# On the thickness of a hydrogen-capped film with (0001) faces needed for a given ionisation energy in Si (P6_3/mmc)

To find the thickness of a hydrogen-capped film with (0001) faces that brings the ionisation energy of Si (P6_3/mmc) to 4.86 eV within 0.01 eV, runs with SCAN in VASP are made at several settings. All structures had first been relaxed with PBE. Runs could be performed at 9.5, 12.7, 15.9 and 19.1 Å and at no other settings.

A first calculation at 15.9 Å gives 4.74 eV. A second run at 9.5 Å is needed, because the value is too low and one run does not reveal which way to move. It gives 4.86 eV. The result falls within the tolerance, which concluded the search.